Tuning the volume per atom of MgTe (zinc blende) through the share of Mg replaced by Hg

The task is to find the share of Mg replaced by Hg at which MgTe (zinc blende) has a volume per atom of 35.1 Å³, to within 0.1 Å³, using calculations with PET-OMat-S in UPET 0.3.1. You are limited to the settings 0, 25, 50 and 75 %, and no runs can be made at values in between.

Our first run is at 50 %, and it comes out at 35.6 Å³.

That is above the target, but one point is not enough to know in which direction to move. A second run at 25 % gives 35.1 Å³. This lies within the tolerance of the target, so the search ends here.